## Searching among crystals that contain gallium for a wanted effective electron mass

The task is to find, among 9 crystals that contain gallium, a crystal with an effective electron mass of 0.30 mₑ, give or take 0.01 mₑ. Calculations with r2SCAN+D4, carried out in VASP, are made for one candidate after another. It should be kept in mind that the geometries come from a prior relaxation with r2SCAN+D3(BJ).

Each candidate's band gap is available from earlier calculations, and the table that follows sets these values side by side.

```
candidate	structure	band gap (eV)
Ga4Te2SeS	Cm	0.887
Ga5In3Se6S2	P3m1	1.220
Ga3In3Te2Se4	Cm	0.904
GaInSeS	Cm	1.551
GaIn3Te2SeS	Cm	0.792
AlGa2BN4	Pmm2	2.661
Ga2In2Te2SeS	Cm	0.710
GaIn3Se3S	Cm	0.950
Ga3InTe2SeS	Cm	0.672
```

Earlier results for crystals that contain gallium show that those with a larger band gap mostly have a larger effective electron mass as well. This trend guides the choice of which candidate to try next. The first candidate is Ga3In3Te2Se4, and its effective electron mass comes out as 0.14 mₑ. Being below the target, the result points toward a larger band gap, so we calculate AlGa2BN4 (2.661 eV) and find 0.30 mₑ. With that, the search is over, since this crystal matches the target within the tolerance after two runs.